**Density of crystals of two elements: search for a target value**

The density was to come to 2.3 g/cm³, within 0.2 g/cm³, for one of 10 crystals of two elements. The candidates were calculated singly with PBEsol in VASP. Each candidate's mean atomic mass, known beforehand, is given in the table below.

```
candidate	structure	mean atomic mass (u)
AlNi	Cmmm	42.8
NaCl	R3m	29.2
PbS	CsCl type	119.6
Ta4N3	I4/mmm	109.4
BaS	zinc blende	84.7
ScAg3	Fm-3m	92.1
Bi2S3	Pnma	102.8
BaSr	Cmmm	112.5
Ti2Sn	P6_3/mmc	71.5
ZrTi	P4/mmm	69.5
```

The choice was guided by earlier results for crystals of two elements, in which a higher mean atomic mass mostly went with a higher density. For BaS, the first candidate, the density came out as 3.3 g/cm³. The result was too high. Next came Ti2Sn, with a lower mean atomic mass of 71.5 u, which gave 6.7 g/cm³. Against the rule of thumb, Ti2Sn took the result further from the target. The mean atomic mass was clearly not the only factor, and the search continued. Being too high, the result pointed to a lower mean atomic mass. AlNi (42.8 u) was calculated next and gave 6.1 g/cm³. Being too high, the result pointed to a lower mean atomic mass. NaCl (29.2 u) was calculated next and gave 2.2 g/cm³. That result was within the tolerance, and the search among the crystals ended with this one.